Finding the share of Te replaced by Se that gives SnTe (rock salt) a chosen mean nearest-neighbour distance

This section looks for the share of Te replaced by Se at which SnTe (rock salt) has a mean nearest-neighbour distance of 3.098 Å. A deviation of 0.009 Å is allowed. The calculations use PBE in VASP. Runs are possible only at the following settings: 0, 25, 50, 75 and 100 %.

A first run is made at 75 %. It gives 3.075 Å.

The first result is too low. It is not yet clear which way to go. To find out, a run at 25 % follows. It gives 3.164 Å.

The target is bracketed by the runs at 25 % and 75 %. A run in between, at 50 %, gives 3.119 Å.

No setting meets the target of 3.098 Å. It falls between the results for 50 % and 75 %, which are neighbours. Both results miss the tolerance. The best choice is 50 %, which gives 3.119 Å. Linear interpolation puts the target at about 62 %.